Searching crystals of space group Fm-3m that contain iodine for a wanted formation energy

The goal is a formation energy of -1.51 eV/atom, within 0.03 eV/atom. The candidates are 10 crystals of space group Fm-3m that contain iodine. We compute them one by one using PET-OMat-S in UPET.

We start from what earlier calculations give us. That is the volume per atom of every candidate, listed below.

```
candidate	volume per atom (Å³)
LiTl2SbI6	41.7
K2LiSbI6	42.9
Li2AlInI6	43.1
K3ErI6	51.1
K3ScI6	48.5
Li2ScInI6	46.6
Li2LuInI6	49.0
Rb2InAuI6	42.2
Rb2LiSbI6	43.6
Cs2LiSbI6	44.5
```

Here is a rule of thumb for crystals of space group Fm-3m that contain iodine. When the volume per atom is larger, the formation energy is mostly lower. Earlier results support this, and we use it to choose.

Take Rb2InAuI6 first. It gives -0.88 eV/atom. The value is above the target. Next comes a crystal with a larger volume per atom: K3ScI6, at 48.5 Å³. Its result is -1.44 eV/atom. Fit a line through the two latest results. It suggests a volume per atom of roughly 49.3 Å³. Among the rest, Li2LuInI6 is closest with 49.0 Å³. That gives -0.93 eV/atom. With Li2LuInI6, we got further from the target. The rule of thumb did not hold here. The volume per atom clearly is not the whole story. With the result above the target, K3ErI6 is calculated next, as its volume per atom of 51.1 Å³ is larger. This yields -1.50 eV/atom. That is close enough to the target. This crystal is the one, and it took four runs to find.